Here 14 crystals that contain zirconium are screened for a formation energy of −3.41 eV/atom, within 0.10 eV/atom. The formation energy of each candidate is computed separately with PBE in GPAW.

The mean nearest-neighbour distance of each candidate is known from earlier calculations. The following table lists these values.

```
candidate,structure,mean nearest-neighbour distance (Å)
SrZr2PbO6,I-42m,2.2121
ZrNbO4,P-4m2,2.0529
ZrHfSi2,Cmmm,2.7281
ZrAs,rock salt,2.7310
ZrHfTi2S8,Cmm2,2.3992
ZrSiGe2,Cm,2.5825
Ba2ZrHfS6,P-3m1,2.7319
Zr2Ge2PI,P4mm,2.7508
Ba2ZrSnO6,Fm-3m,2.2695
ZrHfO4,P4/mmm,2.2068
ZrTi3O8,I-42m,1.9066
Sr2ZrNbO6,C2/m,2.1493
Ba3ZrTi2O9,Pmm2,2.1330
ZrRuC,P-62m,2.3806
```

Earlier results for crystals that contain zirconium show that those with a larger mean nearest-neighbour distance mostly have a higher formation energy. This guides the choice of candidates.

The search starts with ZrAs, which gives −1.10 eV/atom. Since the result lies above the target, a crystal with a smaller mean nearest-neighbour distance is taken next: ZrHfO4, at 2.2068 Å, which gives −3.39 eV/atom. This value is within the tolerance. The search thus ends after two runs with this crystal.